Screening crystals of three elements for a target minimum direct gap

I looked for a minimum direct gap of 0.920 eV, within 0.100 eV, among 17 crystals of three elements. Each candidate was calculated in turn, using PBEsol+D3 in GPAW. All crystal structures come from an earlier relaxation with PBEsol.

Each candidate's mean atomic mass was already available:

| candidate | structure | mean atomic mass (u) |
|---|---|---|
| TeH2O3 | P1 | 29.6 |
| MgZn2Se3 | P3m1 | 65.3 |
| Ga3AlN4 | Pm | 36.5 |
| K4CdP2 | R-3m | 47.2 |
| MgCd2Te3 | P3m1 | 105.3 |
| Mg4TeSe3 | P3m1 | 57.7 |
| MgGeAs2 | Pna2_1 | 61.7 |
| Ga3InP4 | P-4m2 | 56.0 |
| Al4AsP3 | Cm | 34.5 |
| Al3GaO6 | R3 | 24.7 |
| SiGeO4 | P2_1 | 27.5 |
| Al7InN8 | Cm | 26.0 |
| GaAgSe2 | I-42d | 83.9 |
| CaZn3O4 | P3m1 | 37.5 |
| Zn2TeSe | P-4m2 | 84.3 |
| Ba2ZnN2 | I4/mmm | 73.6 |
| SnSiO4 | P2_1 | 35.1 |

Earlier results for crystals of three elements show that those with a higher mean atomic mass mostly have a smaller minimum direct gap. I used that to pick the next candidate.

1. Al4AsP3 came first, with a result of 1.580 eV.
2. That is too high, so I picked a crystal with a higher mean atomic mass: K4CdP2, at 47.2 u. It gave 0.963 eV.

That matches 0.920 eV within the tolerance. This is the one. It took two runs.